We search 13 crystals of space group R-3m for a density of 14.1 g/cm³, within 0.5 g/cm³, calculating one candidate at a time with PBE in CP2K.

The candidates and their known mean atomic masses are as follows.

| candidate | mean atomic mass (u) |
|---|---|
| SrLi4P2 | 25.33 |
| CuW | 123.69 |
| NiCu | 61.12 |
| K2Sn2O3 | 51.94 |
| Sc3GaN4 | 32.58 |
| CaSi2 | 32.08 |
| Hf5As4C | 120.41 |
| HfVSe4 | 90.89 |
| Ni2H | 39.46 |
| TiPtSi4 | 59.21 |
| HfVO4 | 48.90 |
| WMo | 139.90 |
| Ba2IN | 103.89 |

For crystals of space group R-3m, previous calculations show a trend: the mean atomic mass and the density mostly rise together. A higher mean atomic mass therefore suggests a higher density. The first candidate is Sc3GaN4, with a density of 4.9 g/cm³. This is too low, so a crystal with a higher mean atomic mass is next: CuW, with 123.69 u. It gives 14.2 g/cm³. This crystal is therefore the one sought, and the search ends after two runs.